### Transverse strain of BaZrGe2 (Pmn2_1) as a function of strain along [010] under uniaxial stress

For BaZrGe2 (Pmn2_1), the transverse strain depends on strain along [010] under uniaxial stress. Which value gives 0.6 %, within 0.1 %? LDA calculations in VASP decide. Each run must use one of the listed settings. These are -2, -1, +1 and +2 %.

The search begins at -1 %, with a result of 0.3 %. We know that a crystal that is stretched in one direction usually shrinks across it. The current value is too low. This points to -2 % as the next setting. The result is 0.6 %. It meets the tolerance. In total the search took two runs.